The task is set for Ti2TaAl6 (C222). At which pressure does its lattice parameter a come to 4.7346 Å, within 0.0100 Å? Calculations with r2SCAN in VASP are used to answer this. Available settings: 0, 5, 10 and 20 GPa. No other settings can be run.

First, 0 GPa is tried. It gives 5.0245 Å. The present value is too high. The side to search is set by a known relation: pressure usually shortens the lattice parameters. Accordingly 10 GPa is used. It yields 4.8657 Å.

By a linear estimate, about 18.3 GPa is needed. This is rounded to 20 GPa. There, 4.7383 Å is obtained. With this, the tolerance is met after three runs. No further runs are made.